### Finding a target density among crystals that contain arsenic

The task: find, among 10 crystals that contain arsenic, a crystal whose density equals 3.17 g/cm³ to within 0.20 g/cm³. LAK calculations in VASP 6.6.1 handle one candidate at a time. The mean atomic mass is known beforehand for every candidate, as the table shows.

```
candidate           mean atomic mass (u)
Li5MoAs2N (P4/mmm)                 32.72
In4SbAs3 (P-43m)                  100.73
RuAs2 (Pnnm)                       83.64
Ni5GeAs (P4/mmm)                   63.00
In4As3P (P-43m)                    89.38
Al2SbAs (R3m)                      62.66
B3AsO6 (C2)                        20.33
AlPt2Ir2As (P4mm)                 146.08
CuSiAsS (R3m)                      49.65
Sc2AsO (R-3m)                      45.21
```

Earlier results for crystals that contain arsenic show that those with a higher mean atomic mass mostly have a higher density. We use this to guide the choice. First we compute CuSiAsS and find a density of 4.15 g/cm³. That is too high, so we take a crystal with a lower mean atomic mass: Sc2AsO, with 45.21 u. It gives 4.71 g/cm³. With Sc2AsO, the value moves the wrong way, which shows that the mean atomic mass is not the only factor. We keep searching. Since the value is too high, we choose Li5MoAs2N, with a lower mean atomic mass of 32.72 u, and obtain 3.92 g/cm³. Fitting a straight line to the last two results places the target at a mean atomic mass of about 20.86 u. B3AsO6, at 20.33 u, is the closest of those left, and its result is 3.14 g/cm³. That matches the target 3.17 g/cm³ within the tolerance, and the search stops at this crystal after four runs.